The aim is to find, among 10 crystals that contain molybdenum, a crystal whose formation energy is −1.2395 eV/atom to within 0.0500 eV/atom. The formation energy was computed with r2SCAN in GPAW, one candidate at a time.

From earlier calculations, the mean nearest-neighbour distance of each candidate is known. We list these values here.

```
candidate          mean nearest-neighbour distance (Å)
RuMo2Si6 (P-3m1)                                2.4628
In3WMo2O12 (C2/m)                               1.9748
W2Mo2Si7Ge (P4mm)                               2.5926
NbMo2B6 (R-3m)                                  1.9504
BaMoS4 (I4_1/a)                                 2.3638
TaNbMo2As8 (P1)                                 2.5863
Pd3Mo2 (Cmcm)                                   2.7362
Ag2Mo (Immm)                                    2.6755
Mo6C5 (C2/m)                                    2.0564
ZrTi2MoSi4 (C2/m)                               2.5191
```

Earlier results for crystals that contain molybdenum show that those with a larger mean nearest-neighbour distance mostly have a higher formation energy. We use this to guide the choice of candidates.

The first candidate is In3WMo2O12, whose formation energy comes out as −1.9814 eV/atom. Since the result is too low, we moved to a larger mean nearest-neighbour distance and calculated BaMoS4 (2.3638 Å), obtaining −1.2197 eV/atom. With this result, the crystal is identified after two runs.